**Uniaxial stress of Mg2Si (antifluorite) and the strain along [111] under uniaxial stress required for a given value**

The task is to find the strain along [111] under uniaxial stress at which Mg2Si (antifluorite) has a uniaxial stress of -0.8 GPa, to within 0.2 GPa. The answer is sought through PBEsol calculations in Quantum ESPRESSO 7.5. Only the settings -1.6, -0.8, +0.8 and +1.6 % may be used for the runs.

At +1.6 %, the starting point, the result is 1.6 GPa.

The last value was too high, and more stretching needs more tensile stress. Accordingly, +0.8 % is tried next and yields 0.8 GPa.

Linear estimation from the last two runs suggests -0.80 %. Taking the nearest available setting, -0.8 %, one obtains -0.9 GPa.

The result meets the target within the tolerance, and the search stops here, after three runs.